Question: which of 15 crystals that contain sulfur reaches a minimum direct gap of 1.87 eV, within 0.10 eV? I answer it one calculation at a time, with HSE06+D3(BJ) in VASP 6.6.1. All structures had been relaxed with rev-vdW-DF2 first.

Each candidate with its known mean atomic mass:

| candidate | mean atomic mass (u) |
|---|---|
| Bi2TeSeS (C2/m) | 131.3 |
| Lu2S3 (Pnma) | 89.2 |
| Sb2TeSeS (C2/m) | 96.4 |
| Cu2C2SN2O (Pm) | 28.4 |
| Sb2S3 (Pnma) | 67.9 |
| WS2 (R3m) | 82.7 |
| Li2C2SN2O (Pm) | 14.2 |
| P2TeSeS (C2/m) | 60.1 |
| GaInS2 (Cm) | 62.2 |
| Au2C2SN2O (Pm) | 61.8 |
| Ag2C2SN2O (Pm) | 39.5 |
| Mo2SeS3 (P3m1) | 61.2 |
| AsS (C2/c) | 53.5 |
| P2S3 (Pnma) | 31.6 |
| W2SeS3 (P3m1) | 90.5 |

Earlier results for crystals that contain sulfur show that those with a higher mean atomic mass mostly have a smaller minimum direct gap. I use this to choose candidates.

Cu2C2SN2O comes first. It gives 3.48 eV. Too high. Moving to a higher mean atomic mass, the next choice is GaInS2 (62.2 u), which yields 2.63 eV. A straight line through the last two results puts the target at a mean atomic mass of about 92.4 u. Of those left, W2SeS3 comes nearest, at 90.5 u. It gives 1.86 eV. This crystal meets the target. Done after three runs.